The target is a Young's modulus of 27.3 GPa, within 1.0 GPa. The candidates are 13 crystals that contain caesium. One candidate at a time is calculated with PBE in Quantum ESPRESSO 7.5.

The volume per atom of every candidate is known from earlier calculations. It is listed below.

| candidate | structure | volume per atom (Å³) |
|---|---|---|
| CsTlIBr | P4/mmm | 49.46 |
| CsTlICl | P4mm | 48.25 |
| Cs3BrCl2 | P-6m2 | 45.93 |
| CsPbF3 | cubic perovskite | 23.57 |
| CsHgCl3 | cubic perovskite | 31.51 |
| CsPbI3 | cubic perovskite | 52.39 |
| CsPbBr3 | cubic perovskite | 43.34 |
| Cs2GeF6 | Fm-3m | 21.62 |
| CsTlBr2 | P-3m1 | 44.20 |
| CsPbCl3 | cubic perovskite | 37.54 |
| CsNa3F4 | Pm-3m | 18.88 |
| Cs2CaHgF6 | Fm-3m | 19.78 |
| Cs2NaCrF6 | Fm-3m | 17.26 |

Among crystals that contain caesium, a larger volume per atom mostly goes with a lower Young's modulus. This rule comes from earlier results. It is used to pick the next candidate.

The search starts with Cs2CaHgF6. The result is 46.9 GPa. This is above the target. The next candidate should have a larger volume per atom. The choice is CsPbCl3 (37.54 Å³), which gives 24.5 GPa. The linear estimate from the last two results is a volume per atom of roughly 35.32 Å³. CsHgCl3, with 31.51 Å³, is the closest of those left, and its result is 27.0 GPa. This crystal is the one that was looked for.